Which biaxial strain in the (100) plane gives WMoTe2S2 (Cm) a band gap of 1.034 eV, within 0.020 eV? Runs with G0W0@PBEsol in VASP 6.6.1 are carried out until this is settled. The calculations use structures that had previously been relaxed with r2SCAN+D3(BJ). Runs are available at -0.75, 0, +0.75 and +1.5 % and at no other settings.

We begin at 0 % and obtain 1.146 eV. The result exceeds the target. With only one run, the direction is not yet known, so +1.5 % is tried next, giving 0.905 eV. The last two runs suggest, by a linear estimate, a setting of about +0.70 %. The closest one available is +0.75 %, and it yields 1.030 eV. Since this is within the tolerance, the search is complete.

The table below lists all runs described above, in the order in which they were carried out.

| strain (%) | band gap (eV) |
|---|---|
| 0 | 1.146 |
| 1.5 | 0.905 |
| 0.75 | 1.030 |